**Candidates for a given formation energy among crystals that contain zinc**

Among 13 crystals that contain zinc, a crystal with a formation energy of -1.161 eV/atom, within 0.070 eV/atom, is sought. Candidates are calculated one after the other with PBEsol in VASP.

Each candidate is listed below with its mean atomic mass, which was known beforehand.

```
candidate     structure  mean atomic mass (u)
ZnHg2N2          I4/mmm                 98.91
Zn3CdSn2O8         Imm2                 48.14
Na2ZnSnO4           P-1                 36.76
Zn3CdSe4             Cm                 78.05
Ca3ZnO4            Cmmm                 31.20
MgZn4In3Pt4        Pmm2                117.55
MgZnTeSe           P3m1                 74.06
MgZnPb3Te5           Cm                134.93
ZnPbSeS             R3m                 95.90
Zn3Cu2O5            R3m                 40.32
Nb4Zn3In6Si3       Pmm2                 83.81
ZnHgSnSe4           I-4                100.08
Mg2ZnCd3S6         P2/m                 53.63
```

Earlier results for crystals that contain zinc show that those with a higher mean atomic mass mostly have a higher formation energy. This trend is used to guide the choice of candidates.

A first calculation was made for Nb4Zn3In6Si3, giving -0.056 eV/atom. That is too high, so the next candidate should have a lower mean atomic mass: Zn3Cu2O5, with a mean atomic mass of 40.32 u. It gives -1.063 eV/atom. A straight line through the last two results puts the target at a mean atomic mass of about 36.09 u. Of the remaining candidates, Na2ZnSnO4 comes nearest (36.76 u), and it gave -1.709 eV/atom. The search has been concluded without a match. On the basis of the results obtained so far and the rule used to guide the search, the wanted crystal is expected to have a mean atomic mass between 36.76 u and 40.32 u, but none of the untried candidates falls in that range. The closest result, -1.063 eV/atom, was obtained for Zn3Cu2O5.